### Matching a target electronic permittivity within crystals of three elements

I want to find which of 15 crystals of three elements has an electronic permittivity of 5.978, within 0.300. I calculate the electronic permittivity one candidate at a time with LDA in Quantum ESPRESSO 7.5. I used structures relaxed with PBE as input for these calculations.

From earlier calculations I already have the band gap for every candidate, listed below.

```
candidate,structure,band gap (eV)
BaTiO3,Amm2,2.294
CaHBr,P6_3/mmc,3.005
Li2ZrN2,P-3m1,1.636
BaTiO3,P4mm,1.722
MgZnO2,R3m,1.576
ZrPtGe,half-Heusler,1.188
CaHCl,P6_3/mmc,3.369
ScInN2,R-3m,1.757
BaZrO3,cubic perovskite,3.053
Si2GeN4,R3m,2.374
CaHI,P6_3/mmc,2.506
YAuO2,P6_3/mmc,2.668
SrTiO3,cubic perovskite,1.759
KNO3,R3m,2.872
RbBrO3,R3m,3.933
```

Earlier results for crystals of three elements show that those with a larger band gap mostly have a lower electronic permittivity. I use this to guide the choice. The first run, on CaHCl, gives 3.897. That is too low, so I take a crystal with a smaller band gap: CaHBr, with 3.005 eV. It gives 4.357. Drawing a straight line through the two most recent results, the target corresponds to a band gap of roughly 1.722 eV. Of the candidates left, BaTiO3 (P4mm) (1.722 eV) is nearest, and its result is 5.895. I stopped here, since this crystal fits the target of 5.978.